This section follows a search for the pressure that gives CaCN2 (R-3m) a maximum zone-centre phonon frequency without LO shift of 2096.91 cm⁻¹, within 7.00 cm⁻¹, the maximum zone-centre phonon frequency without LO shift being calculated with PBEsol in Quantum ESPRESSO 7.5. Only the settings 0, 5, 10 and 20 GPa are open to calculation, which means that the value in question has to be located within this fixed set.

We begin at 0 GPa, where the calculation gives 2055.14 cm⁻¹. Since the first run used a boundary setting and fell short of the target, there was no choice about the direction in which to proceed. The following run, with 10 GPa, gave 2133.11 cm⁻¹. On a linear estimate based on the last two runs the target lies at roughly 5.4 GPa. Of the settings available, 5 GPa comes closest, and there the result is 2096.41 cm⁻¹. The result falls within the tolerance of the target, and the search is complete after three runs.

The runs described above are collected in the following table in the order in which they were carried out.

```
pressure (GPa),"max. phonon at Γ, no LO shift (cm⁻¹)"
0,2055.14
10,2133.11
5,2096.41
```